# Looking for the right elastic constant C11 among crystals with the zinc-blende structure

Out of 12 crystals with the zinc-blende structure, which one comes to an elastic constant C11 of 106.54 GPa, within 7.00 GPa? We check the candidates one after another with SevenNet-l3i5 in SevenNet. From previous calculations, the candidates have these values of mean nearest-neighbour distance:

```
candidate  mean nearest-neighbour distance (Å)
BeSe                                      2.24
GaP                                       2.38
InSb                                      2.88
GaAs                                      2.49
ZnO                                       2.00
ZnSe                                      2.49
TaC                                       2.09
TaGe                                      2.53
AlP                                       2.38
TiC                                       2.05
GeSn                                      2.66
GePb                                      2.79
```

Among crystals with the zinc-blende structure, a larger mean nearest-neighbour distance has mostly gone together with a lower elastic constant C11 in earlier results. That helps decide which candidate to try.

InSb goes first, and its elastic constant C11 comes out at 49.42 GPa.

That falls short of the target, which points to a smaller mean nearest-neighbour distance. The choice is TaGe, with a mean nearest-neighbour distance of 2.53 Å, and it comes out at 89.62 GPa.

The result is below the target, so we turn to a crystal with a smaller mean nearest-neighbour distance, namely GaAs (2.49 Å), which gives 88.62 GPa.

The result for GaAs moved away from the target, against the rule of thumb, so the mean nearest-neighbour distance is not all that counts. The search goes on. Since the value falls short, we look for a smaller mean nearest-neighbour distance and choose GaP, with 2.38 Å. Its result is 107.96 GPa.

With this result, the search is over: this is the crystal we wanted, found after four runs.